### Search over biaxial strain in the (11-20) plane for a given mean nearest-neighbour distance of Si2GeC3 (P6_3mc)

Which biaxial strain in the (11-20) plane brings the mean nearest-neighbour distance of Si2GeC3 (P6_3mc) to 1.9102 Å, within 0.0020 Å? Calculations with PBE, done in SIESTA 5.4.2, settle this. Calculations can be done at -2.4, -1.6, -0.8 and 0 % and at no other setting.

At 0 %, the first run gives 1.9148 Å. The value so far is too high. Since stretching a crystal usually moves its atoms apart, the next setting is -0.8 %. It gives 1.9034 Å. Between -0.8 % and 0 % there is no further setting. The target 1.9102 Å lies between their results. Neither is within the tolerance. We report 0 % as the closest, with 1.9148 Å. A straight line through the two results gives about -0.32 %.